The task is to find the pressure at which the volume per atom of GaAlAs2 (R3m) reaches 23.29 Å³, within 0.03 Å³. Each run is a PBE calculation in GPAW 26.7.0. Runs are available only at the following settings: 0, 0.5, 1 and 1.5 GPa.

The initial run is made at 0 GPa and gives 23.79 Å³. 1 GPa is chosen next because the value is too high and pressure lowers the volume per atom. The calculation returns 23.44 Å³.

From the last two runs, a linear estimate places the target at about 1.43 GPa. At 1.5 GPa, the nearest setting available, the result is 23.27 Å³. With this result inside the tolerance, the workflow finishes after three runs.